So, for Si3GeC4 (P3m1): which pressure brings its lattice parameter a to 3.0367 Å, to within 0.0050 Å? We'll work it out with CHGNet 0.3.0, using the chgnet package. We can only run it at 0, 5, 10 and 20 GPa, so those are the settings to pick from.

We start at 10 GPa and get 3.0756 Å. The value so far is too high, and we know that pressure usually shortens the lattice parameters. That points us to 20 GPa, which gives 3.0336 Å. That lands inside the tolerance around the target of 3.0367 Å, so we stop. Interpolated between the runs, the setting for exactly 3.0367 Å would be around 19.26 GPa.